For MgCdSeS (P3m1), I look for the biaxial strain in the (0001) plane at which the mean nearest-neighbour distance comes to 2.534 Å, within 0.001 Å, using PBE in VASP. The available runs cover -0.75, 0, +0.75 and +1.5 %, with nothing in between.

Starting at 0 %, I get a value of 2.523 Å.

At this point the result is too low, and stretching a crystal usually moves its atoms apart. That points to +1.5 %, and the run there gives 2.534 Å.

This lies within the tolerance, so I stop the search.